# Search for a target mean nearest-neighbour distance among crystals of 5 elements

The aim is to find, among 13 crystals of 5 elements, a crystal whose mean nearest-neighbour distance equals 2.192 Å to within 0.020 Å. Candidates are evaluated successively by MACE-MPA-0 calculations with MACE. For every candidate, the mean atomic mass is available beforehand and is summarized in the table.

| candidate | structure | mean atomic mass (u) |
|---|---|---|
| Na2AlInSi4O12 | C2 | 24.6 |
| Al2In4B2Sb7As | Amm2 | 91.4 |
| Mn4CoNiCu2Sb4 | I-42m | 79.3 |
| KEuHfWO6 | F-43m | 64.9 |
| BaSrZrSnO6 | I-4 | 53.1 |
| Cu2HgGeSeS3 | Cm | 71.9 |
| Cs2Y2Hg2Se3S3 | Cm | 98.2 |
| ZnBe5Cd3Hg3S12 | P31m | 59.8 |
| Ta3Nb4VC6N2 | Cm | 66.6 |
| KLaZrBiO6 | F-43m | 57.4 |
| MgCdSi2As2P2 | C2 | 50.6 |
| SrCaNbGaO6 | I-4 | 38.6 |
| Zn3CdHg2Se3S3 | Cm | 86.9 |

For crystals of 5 elements, prior data suggest that the mean atomic mass and the mean nearest-neighbour distance rise together: a higher mean atomic mass mostly coincides with a larger mean nearest-neighbour distance. This relation is used to guide the search.

1. We begin with Al2In4B2Sb7As, for which the mean nearest-neighbour distance comes out as 2.501 Å.
2. With the result too high, Ta3Nb4VC6N2 is selected for its lower mean atomic mass (66.6 u). Its calculated value is 2.195 Å.

This identifies the crystal sought, and no further candidates need to be examined.